Out of 13 crystals of four elements, we want the one with a mean nearest-neighbour distance of 2.368 Å, within 0.020 Å. Calculations use PBE in VASP and treat one candidate at a time. Below is the mean atomic mass of each candidate, known before the search starts.

| candidate | structure | mean atomic mass (u) |
|---|---|---|
| Li4Se6CO | P31m | 44.1 |
| Sr2HfRuO6 | P4/mbm | 55.1 |
| Zn2HgSbP | P4mm | 96.8 |
| ZrPt2SnS8 | C2/m | 71.4 |
| Mn2GaAg4Sn | R-3m | 91.2 |
| TiGeSnC | Pmm2 | 62.8 |
| InTl2SbS4 | P-42m | 96.7 |
| Al4NiCuIr2 | Cmmm | 76.8 |
| LuScAsP | I-4m2 | 81.5 |
| NiPdIr2Si4 | Pm | 82.7 |
| La3Ti3Al2C2 | P4mm | 63.8 |
| Ca2ZrSnO6 | Fm-3m | 38.6 |
| Al3Ga3In2N8 | Cm | 39.5 |

For crystals of four elements, earlier results suggest a simple rule: a higher mean atomic mass usually means a larger mean nearest-neighbour distance. We let this rule steer the search.

For Sr2HfRuO6, the first crystal we calculate, the mean nearest-neighbour distance is 2.148 Å. As the value falls short of the target, the next candidate is chosen with a higher mean atomic mass. This is Al4NiCuIr2 (76.8 u), which yields 2.553 Å. Drawing a straight line through the last two results, we expect the target at a mean atomic mass of roughly 66.9 u. We take La3Ti3Al2C2 (63.8 u) and obtain 2.365 Å. This is the crystal that meets the target of 2.368 Å, so the search is complete.